Among 9 crystals of space group P-3m1 that contain oxygen, one with a volume per atom of 19.12 Å³ within 0.30 Å³ is sought. PET-OMat-S+D3(BJ) calculations in UPET 0.3.1, one candidate at a time.

The candidates with their known mean atomic mass:

| candidate | mean atomic mass (u) |
|---|---|
| Y2O3 | 45 |
| Nd2SeO2 | 80 |
| Sc2O3 | 28 |
| La2O3 | 65 |
| K3Cr2AgO8 | 33 |
| Y2SeO2 | 58 |
| In2O3 | 56 |
| AlGaCu2O4 | 36 |
| Mg2SiO4 | 20 |

For crystals of space group P-3m1 that contain oxygen, earlier results link a higher mean atomic mass mostly to a larger volume per atom. The choice of candidates follows this.

1. Sc2O3 first. Its volume per atom comes out as 11.02 Å³.
2. Below the target, so a higher mean atomic mass is tried next. Nd2SeO2, at 80 u, gives 19.27 Å³.

This crystal is the one looked for, and the search ends here.